Which of 11 films with (11-20) faces had a surface energy of 0.658 J/m², to within 0.030 J/m², was determined by calculating one candidate at a time with PBE in the unnamed plane-wave code. Earlier calculations had already given the mean nearest-neighbour distance of every candidate. These values were as follows.

<table>
<tr><th>candidate</th><th>crystal structure</th><th>film</th><th>mean nearest-neighbour distance (Å)</th></tr>
<tr><td>TiTaC2(11-20)</td><td>R-3m</td><td>6.2 Å</td><td>2.09</td></tr>
<tr><td>SnPbTeS(11-20)</td><td>R3m</td><td>4.4 Å</td><td>2.75</td></tr>
<tr><td>ZnNiSe2(11-20)</td><td>R-3m</td><td>5.4 Å</td><td>2.46</td></tr>
<tr><td>Y2Ni2BiSb(11-20)</td><td>R3m</td><td>4.5 Å</td><td>2.56</td></tr>
<tr><td>Ga3InSb4(11-20)</td><td>R3m</td><td>4.5 Å</td><td>2.67</td></tr>
<tr><td>CuAuSn2(11-20)</td><td>P-6m2</td><td>6.5 Å</td><td>2.63</td></tr>
<tr><td>AlInAs2(11-20)</td><td>R3m</td><td>8.4 Å</td><td>2.51</td></tr>
<tr><td>NaSnP(11-20)</td><td>P6_3mc</td><td>7.9 Å</td><td>2.67</td></tr>
<tr><td>SnPb4Te2Se3(11-20)</td><td>R3m</td><td>8.9 Å</td><td>2.92</td></tr>
<tr><td>Ga2SbAs(11-20)</td><td>P3m1</td><td>6.3 Å</td><td>2.52</td></tr>
<tr><td>ZnSiSb2(11-20)</td><td>R3m</td><td>10.7 Å</td><td>2.58</td></tr>
</table>

Since earlier results for films with (11-20) faces had mostly paired a larger mean nearest-neighbour distance with a lower surface energy, this relation was used to pick the next candidate. Calculation began with Ga2SbAs(11-20), whose surface energy came out at 0.406 J/m². The value lay below the target. ZnNiSe2(11-20), with a smaller mean nearest-neighbour distance of 2.46 Å, was calculated next and gave 0.553 J/m². This was too low, so a crystal with a smaller mean nearest-neighbour distance came next: TiTaC2(11-20), with 2.09 Å. It gave 3.529 J/m². The search was stopped at this point. Judged by the results and by the rule behind the search, the crystal sought should have had a mean nearest-neighbour distance from 2.09 Å to 2.46 Å. None of the untried candidates lay within these bounds. The closest value recorded, 0.553 J/m², belonged to ZnNiSe2(11-20).